**Crystals that contain sulfur: locating a crystal by its mean nearest-neighbour distance**

Question: which of 9 crystals that contain sulfur has a mean nearest-neighbour distance of 2.377 Å, within 0.010 Å? Mean nearest-neighbour distance was calculated one candidate at a time with rVV10 in the unnamed code. The table lists the candidates and their mean atomic mass, which is known in advance.

```
candidate           mean atomic mass (u)
BePbS2 (P-6m2)                        70
Zn5HgS6 (P1)                          60
As2S3 (C2/m)                          49
SnS (zinc blende)                     75
W2MoS6 (P3m1)                         73
GaHgSeS (P-6m2)                       95
Sc2TeSeS (Cm)                         66
W2Sn2TeSeS6 (P3m1)                    84
H6C13S4 (P-1)                         13
```

Earlier results for crystals that contain sulfur show that those with a higher mean atomic mass mostly have a larger mean nearest-neighbour distance. That guides the choice here. The calculated mean nearest-neighbour distance of Sc2TeSeS, the first candidate, is 2.702 Å. Too high, so next a crystal with a lower mean atomic mass: Zn5HgS6 (60 u), which gives 2.378 Å. That is close enough to 2.377 Å to be within the tolerance, so this crystal is the one sought.